Strain along [001] under uniaxial stress needed to reach a target volume per atom in GaCuTe2 (I-42d)

We look for the strain along [001] under uniaxial stress at which the volume per atom of GaCuTe2 (I-42d) equals 28.351 Å³, allowing a tolerance of 0.010 Å³. The answer comes from calculations with PBE in GPAW. Keep in mind that runs exist only for -1.5, -0.75, 0, +0.75 and +1.5 %, so the answer must be one of these settings.

We begin at 0 %, where the calculation gives 28.220 Å³. Because stretching a crystal usually gives it more volume, a result that is too low tells us which side to search on. The next run uses +0.75 % and gives 28.285 Å³.

A linear estimate from the last two results puts the target near +1.51 %. We run the closest available setting, +1.5 %, and obtain 28.352 Å³. This is close enough to 28.351 Å³ to stop, after three runs in total.